This entry records a search over share of N replaced by C for ZrN (rock salt). The target is a lattice parameter b of 3.308 Å, within 0.004 Å, and each run is a PBE calculation in VASP. The available runs cover 0, 33.3, 66.7 and 100 % and nothing in between.

The first run, at 33.3 %, gives 3.281 Å. The value is too low. With a single run I cannot tell the direction, so I make a second run at 0 %, which gives 3.251 Å. Drawing a straight line through the last two results puts the target at about 63 %. At 66.7 %, the nearest setting I can use, the result is 3.308 Å. This lies close enough to the target of 3.308 Å, and I stopped after three runs.